The search covers 13 crystals of space group Pm, with the goal of a formation energy of -0.50 eV/atom to within 0.06 eV/atom. Candidates are calculated one by one with PBEsol as implemented in VASP. Earlier calculations give the mean nearest-neighbour distance of each candidate, as listed in the following table.

| candidate | mean nearest-neighbour distance (Å) |
|---|---|
| Sc2Ga3InN6 | 2.14 |
| NaAgH2S2 | 1.79 |
| Pt3IrSi4 | 2.41 |
| Ti2Co3PtSi2 | 2.37 |
| NiPdIr2Si2Ge2 | 2.40 |
| Al3GaSb3P | 2.52 |
| Mg2GaIn2Hg | 2.92 |
| Li4H8BrCl3O4 | 1.43 |
| Al2Co3Ni2Cu3 | 2.44 |
| Fe3Co3Ni5Pt | 2.43 |
| YSc4Al2InN8 | 2.16 |
| Cd3Pd3Sb2 | 2.74 |
| Sc4AlInN6 | 2.19 |

In earlier results for crystals of space group Pm, those with a larger mean nearest-neighbour distance mostly had a higher formation energy. The search relies on this trend when choosing candidates. The first calculation is made for Sc2Ga3InN6 and yields -0.71 eV/atom. Because the last result is too low, the search moves to a crystal with a larger mean nearest-neighbour distance, namely Sc4AlInN6 (2.19 Å). The result is -1.52 eV/atom. Contrary to the rule of thumb, Sc4AlInN6 gives a value further from the target. This shows that the mean nearest-neighbour distance does not decide the outcome alone, and the search goes on. Since the result is below the target, a crystal with a larger mean nearest-neighbour distance is chosen next. This is Mg2GaIn2Hg, whose mean nearest-neighbour distance is 2.92 Å, and its result is -0.11 eV/atom. A straight line through the last two results places the target at a mean nearest-neighbour distance of about 2.72 Å. Of the remaining candidates, Cd3Pd3Sb2 comes nearest, with 2.74 Å, and it gives -0.26 eV/atom. A linear estimate from the last two results suggests a mean nearest-neighbour distance of roughly 2.45 Å. The closest remaining candidate is Al2Co3Ni2Cu3 (2.44 Å), which yields 0.06 eV/atom. Here the rule of thumb fails: Al2Co3Ni2Cu3 moves the result away from the target. The mean nearest-neighbour distance alone cannot predict the outcome, so the search proceeds. Because the last result is too high, the search moves to a crystal with a smaller mean nearest-neighbour distance, namely Ti2Co3PtSi2 (2.37 Å). The result is -0.53 eV/atom. This is close enough to the target of -0.50 eV/atom, and the search among the crystals ends here.